Among 15 crystals that contain lanthanum, we look for a Young's modulus of 52.76 GPa, allowing 3.00 GPa. Candidates are calculated one after another with PBE in Quantum ESPRESSO 7.5.

From earlier calculations, the candidates have the following values of formation energy.

| candidate | formation energy (eV/atom) |
|---|---|
| RbKLa2Te4 (C2/m) | -1.4988 |
| La2O3 (P-3m1) | -3.4052 |
| NaLaO2 (I4_1/amd) | -2.6614 |
| LaBi (NiAs type) | -0.9366 |
| La4PS3 (Pm-3m) | -2.0609 |
| NaLiLa2Se4 (P4/mmm) | -1.6643 |
| LaSnPb2 (P4/mmm) | -0.4846 |
| LaOF (half-Heusler) | -3.8129 |
| La3InC (Pm-3m) | -0.3462 |
| LaHg (CsCl type) | -0.5017 |
| LaAlO3 (R-3c) | -3.2738 |
| NaLaSbI (P4/mmm) | -1.1779 |
| La6AlInN2 (Fm-3m) | -0.8178 |
| LaTl3 (Cu3Au type) | -0.3411 |
| LaScAs2O8 (I-4m2) | -2.1788 |

Earlier results for crystals that contain lanthanum show that those with a higher formation energy mostly have a lower Young's modulus, which guides our choice among them.

La3InC comes first, and its Young's modulus is 90.06 GPa. The value is above the target. The next candidate should have a higher formation energy. LaTl3 has -0.3411 eV/atom, and it gives 51.78 GPa. This is the crystal we were after, which completes the search.